# Finding the right pressure for a chosen lattice parameter a in Fe3NiN (Pm-3m)

The aim is to find the pressure that gives Fe3NiN (Pm-3m) a lattice parameter a of 3.6686 Å, within 0.0030 Å. This is worked out with a series of calculations using PBEsol in VASP 6.6.1. Only 0, 1.5, 3, 4.5 and 6 GPa are available as settings for the runs.

At 0 GPa, the first calculation comes out at 3.7159 Å. With the current value too high, we can use a simple physical fact. Pressure usually shortens the lattice parameters. Following this, the search moves to 1.5 GPa and obtains 3.7049 Å. A linear estimate from the last two runs points to about 6.4 GPa. The nearest setting we can use is 6 GPa, and it gives 3.6609 Å. The results at 1.5 GPa and 6 GPa fall on either side of the target, so we try 4.5 GPa, between the two. It gives 3.6690 Å. That is within the tolerance, so the search ends here after four runs.